The task is to tune the biaxial strain in the (001) plane for TaNbN (Cm) until its volume per atom is 13.8 Å³, give or take 0.1 Å³. Each run is a PET-OMAD-S calculation in UPET. Runs are possible only at 0, +1.5, +3 and +4.5 %.

At 0 %, the first run gives 13.2 Å³. We try +3 % next, because the value is too low and stretching a crystal usually gives it more volume. The run gives 13.6 Å³. From the last two runs, a linear estimate gives about +4.5 %. The closest setting we can use is +4.5 %. This gives 13.8 Å³. The result lies within the tolerance, so the search is over.